### Which share of Nb replaced by V gives TaNbN2 (P-6) the wanted formation energy

At which share of Nb replaced by V does the formation energy of TaNbN2 (P-6) reach -1.1845 eV/atom, within 0.0070 eV/atom? We answer this with PBE calculations in VASP. The calculations can be set up for the following settings and no others: 0, 33.3, 66.7 and 100 %.

We start at 33.3 % and obtain -1.1273 eV/atom. The result exceeds the target. A second run at 100 % is needed to see the trend, and it yields -1.0425 eV/atom. The result moved away from the target, so we switch to 0 % on the other side and get -1.1823 eV/atom. This falls within the tolerance. The search is complete after three runs.